### Matching a wanted Fermi velocity for CoRh (R-3m) by adjusting the biaxial strain in the (0001) plane

The task is to find the biaxial strain in the (0001) plane that puts the Fermi velocity of CoRh (R-3m) at 3.520 ×10⁵ m/s, with a tolerance of 0.010 ×10⁵ m/s. We calculate with PBE, using FLEUR MaX-R8.1. The available settings are -3, -1.5, 0, +1.5 and +3 %. There are no runs at any other setting.

We start at 0 %. That gives 3.475 ×10⁵ m/s. That is too low, and one run does not tell us which way to go. So a second run at -3 %: it gives 3.572 ×10⁵ m/s. A straight line through the last two runs reaches the target at about -1.4 %. The nearest available setting is -1.5 %, which gives 3.526 ×10⁵ m/s. That is close enough to 3.520 ×10⁵ m/s, within the tolerance, so the search ends after three runs.